Matching a given density among crystals that contain nitrogen

Which of 14 crystals that contain nitrogen has a density of 3.07 g/cm³, within 0.10 g/cm³? To answer this, the density is computed for each candidate in turn, with GFN1-xTB in tblite 0.8.0. The following table gives the known mean atomic mass of every candidate.

| candidate | structure | mean atomic mass (u) |
|---|---|---|
| Al3In2As4N | R3m | 62.43 |
| Ti7CN6 | R-3m | 30.79 |
| B3P2N | Cmcm | 18.06 |
| Ga5As2P2N | R3m | 57.44 |
| HfSi2N4 | Imma | 41.53 |
| B3SbN4 | Imm2 | 26.28 |
| YGa6InN8 | P-42m | 45.88 |
| ScTi3N4 | Cmmm | 30.57 |
| BN | Fmm2 | 12.41 |
| Ti5CN4 | I4/m | 30.74 |
| BN | zinc blende | 12.41 |
| AlB3P2N2 | P-6m2 | 18.67 |
| Si5PbN8 | R-3m | 32.83 |
| B2PN | R3m | 16.65 |

Previous results for crystals that contain nitrogen show mean atomic mass and density rising together in most cases, those with a higher mean atomic mass having a higher density. This was used to direct the search.

1. The first calculation, for Ti7CN6, yields a density of 5.51 g/cm³.
2. Since the result is too high, BN (Fmm2) is chosen next for its lower mean atomic mass of 12.41 u. Its calculated value is 2.22 g/cm³.
3. From the last two results, a linear estimate gives a mean atomic mass of roughly 17.16 u. The nearest remaining candidate, B2PN, has 16.65 u and gives 3.08 g/cm³.

Its value lies within the tolerance, and it is thus the crystal sought.